This section describes a search among 8 crystals that contain samarium for a volume per atom of 21.04 Å³ (tolerance 0.60 Å³). Candidates were calculated sequentially with PBE in VASP. Known values of mean atomic mass for the candidates are collected in the table below.

| candidate | structure | mean atomic mass (u) |
|---|---|---|
| SmH3 | P6_3/mmc | 38.35 |
| SmInO | P4/mmm | 93.73 |
| SmO2 | CdI2 type | 60.79 |
| SmNb | CsCl type | 121.63 |
| SmH3 | Pmma | 38.35 |
| Sm3Ta | Cu3Au type | 158.01 |
| SmHfW | P-6m2 | 170.90 |
| SmNb | Cmmm | 121.63 |

For crystals that contain samarium, earlier calculations indicate that the volume per atom is mostly larger where the mean atomic mass is higher. This relation informed the order in which candidates were examined. Starting with SmH3 (Pmma), the calculated volume per atom is 9.86 Å³. The result is under the target, so we moved to SmNb (CsCl type), a crystal with a higher mean atomic mass (121.63 u). Its value is 24.02 Å³. Joining the last two points by a straight line suggests a mean atomic mass of roughly 104.10 u. We therefore calculated SmInO (93.73 u), the closest of those left, obtaining 22.02 Å³. Being above the target, this result points to a lower mean atomic mass. SmO2, with 60.79 u, was therefore calculated next and gives 16.16 Å³. After four runs, the search was stopped without a match. On the basis of the results obtained and the rule used to guide the search, the crystal sought should have a mean atomic mass between 60.79 u and 93.73 u, but none of the untried candidates falls within this range. The closest value found was that of SmInO, at 22.02 Å³.